This search covers 10 crystals that contain tantalum. The aim is a formation energy of -0.63 eV/atom, within 0.07 eV/atom, calculated with MACE-MPA-0 in MACE, one crystal after another. For each candidate, the mean nearest-neighbour distance is already known from earlier calculations. The table collects these values.

\begin{tabular}{lrr}
\hline
candidate & structure & mean nearest-neighbour distance (Å) \\
\hline
TaSi2 & fluorite & 2.63 \\
Sr2HfTaO6 & C2/m & 2.16 \\
HfTa3Se8 & I-42m & 2.62 \\
KTaO2 & P6\_3/mmc & 2.30 \\
TiTaAl9Mo & Fmm2 & 2.66 \\
TaNb3VN5 & Cm & 2.17 \\
Ta2Al5Ru & P4/mmm & 2.69 \\
TiTaSi2 & Pmc2\_1 & 2.48 \\
TiTaSi2Ge2 & F222 & 2.61 \\
Ta2RuW & P4/mmm & 2.78 \\
\hline
\end{tabular}

For crystals that contain tantalum, earlier results link a larger mean nearest-neighbour distance to a higher formation energy in most cases. That guides which candidate comes next. We begin the search at Ta2RuW, which yields -0.29 eV/atom. Since the value is too high, we try Ta2Al5Ru, which has a smaller mean nearest-neighbour distance (2.69 Å). Result: -0.24 eV/atom. The value for Ta2Al5Ru drifts away from the target. The mean nearest-neighbour distance guides the search only in part, and we proceed. We need a lower value and turn to TiTaSi2Ge2, with a smaller mean nearest-neighbour distance of 2.61 Å. It returns -0.40 eV/atom. The linear estimate from the last two results points to a mean nearest-neighbour distance near 2.49 Å. The closest remaining candidate is TiTaSi2, at 2.48 Å. Result: -0.62 eV/atom. That settles it. This crystal is the one sought, found after four runs.